In this example we search among 14 crystals of three elements. The goal is a minimum direct gap of 0.707 eV, within 0.100 eV. We run PBE+D3(BJ) calculations in GPAW 26.7.0, one candidate after another. All structures had been relaxed in advance. That relaxation used PBEsol, a different method.

The table below lists the mean atomic mass of every candidate. These values are already known.

\begin{tabular}{lrr}
\hline
candidate & structure & mean atomic mass (u) \\
\hline
NaSbTe2 & R-3m & 100.0 \\
In3AsP2 & P3m1 & 80.2 \\
SrSb2O6 & P-31m & 47.5 \\
MgZnO2 & R-3m & 30.4 \\
MgAl2O4 & spinel & 20.3 \\
BiSbO4 & C2/c & 65.8 \\
Ge3Sn3N8 & R-3m & 49.0 \\
Al3As2P & P3m1 & 43.6 \\
Be3CdTe4 & Cm & 81.2 \\
RbAgO & I4/mmm & 69.8 \\
MgZnTe2 & P3m1 & 86.2 \\
ZnGeAs2 & I-42d & 72.0 \\
ZnCd7Te8 & P3m1 & 117.1 \\
Al5GaSb6 & P3m1 & 77.9 \\
\hline
\end{tabular}

Here is a useful pattern from earlier results. Among crystals of three elements, the minimum direct gap is mostly smaller when the mean atomic mass is higher. This guides the search.

We start with MgZnO2. The calculation gives 2.995 eV. The target is lower than this. We move to a crystal with a higher mean atomic mass. That is RbAgO, at 69.8 u. The result is 1.578 eV. By a straight line through the last two points, the target lies near 94.0 u in mean atomic mass. NaSbTe2 (100.0 u) is nearest and gives 1.075 eV. The value lies above the target. The next candidate should have a higher mean atomic mass. ZnCd7Te8 has 117.1 u, and it gives 0.756 eV. This crystal fits. The search is over.